Finding the biaxial strain in the (0001) plane that gives TiCr3Mo4N8 (P3m1) its wanted density

For TiCr3Mo4N8 (P3m1), we search for the biaxial strain in the (0001) plane that yields a density of 7.923 g/cm³ within 0.030 g/cm³, running MACE-MPA-0 calculations in MACE. Runs are available at -4.5, -3, -1.5 and 0 % and at no other settings.

The search starts at 0 %, where the result is 7.703 g/cm³. The value so far is too low. Since stretching a crystal usually lowers its density, the search moves to -3 %, which gives 8.021 g/cm³.

The two most recent runs define a straight line that meets the target at about -2.1 %. The run at -1.5 %, the nearest available setting, gives 7.858 g/cm³. The search ends without a match. Settings -3 % and -1.5 % bracket the target of 7.923 g/cm³, yet both miss it by more than the tolerance. The nearer result belongs to -1.5 %, at 7.858 g/cm³, and a straight line through the two results crosses the target at about -2.1 %.